Which of 11 crystals of space group Pmmm that contain nickel has a maximum atomic spin moment of 1.2 μB, within 0.1 μB? I worked through them one at a time with PW91 calculations in SIESTA. I took the crystal structures from an earlier relaxation with PBEsol and did not relax them again.

From earlier calculations I already had the density of states near the Fermi level of each candidate:

| candidate | DOS within 0.2 eV of the Fermi level (states/eV per atom) |
|---|---|
| Fe2CoNi | 0.927 |
| FeCoNiPd | 0.716 |
| FeCoNiPt | 0.682 |
| Fe2CoNi4Pt | 0.585 |
| CoNiPt2 | 1.116 |
| Mn2CoNi | 1.284 |
| FeCoNi2 | 0.814 |
| Fe2NiPt | 0.601 |
| Fe2CoNi4Pd | 0.601 |
| MnFeCoNi | 1.323 |
| MnFe2CoNi4 | 0.694 |

In earlier results for crystals of space group Pmmm that contain nickel, the ones with a higher density of states near the Fermi level mostly had a smaller maximum atomic spin moment, which is what I used here. The first run, on FeCoNiPt, gives 2.9 μB. Since the value is too high, the next choice is Mn2CoNi, whose density of states near the Fermi level is higher at 1.284 states/eV per atom. The result is 1.2 μB. So this crystal is the answer, after two runs.